Task: among 13 crystals that contain iron, find one with a mean nearest-neighbour distance of 2.3776 Å, within 0.0200 Å. The mean nearest-neighbour distance is calculated one candidate at a time with PBEsol in VASP 6.6.1.

Candidates with their known mean atomic mass:

```
candidate           mean atomic mass (u)
MnFeCoNi (P3m1)                    57.10
TiFeSb2O6 (Pmm2)                   44.32
La3AlFe2O9 (Cmmm)                  46.63
FeCo (P4/mmm)                      57.39
SrLaFe2O6 (R32)                    43.42
Fe2RuBiO6 (R3)                     51.77
Fe3NiB2 (Fmm2)                     41.31
Sr2FeNiO6 (P4/mmm)                 38.58
ZnFeNiPb (P4mm)                    96.78
Fe2Ni9Pd (Cmmm)                    62.20
FeNi2Si (Heusler)                  50.33
FeCo8Ni (P3m1)                     58.60
FeS (R-3m)                         43.95
```

In earlier results on crystals that contain iron, mean atomic masses and mean nearest-neighbour distances mostly rise together: a higher mean atomic mass, a larger mean nearest-neighbour distance. That guides the choice.

To begin, Fe2RuBiO6 was calculated. It gives 1.9784 Å.

Too low. A crystal with a higher mean atomic mass comes next: Fe2Ni9Pd, at 62.20 u. It gives 2.4485 Å.

A straight line through the last two results puts the target at a mean atomic mass of about 60.63 u. Closest among those left is FeCo8Ni (58.60 u), which gives 2.4297 Å.

To bring the value down, the next candidate has a lower mean atomic mass: MnFeCoNi (57.10 u). It returns 2.3841 Å.

With this result, the crystal sought is identified.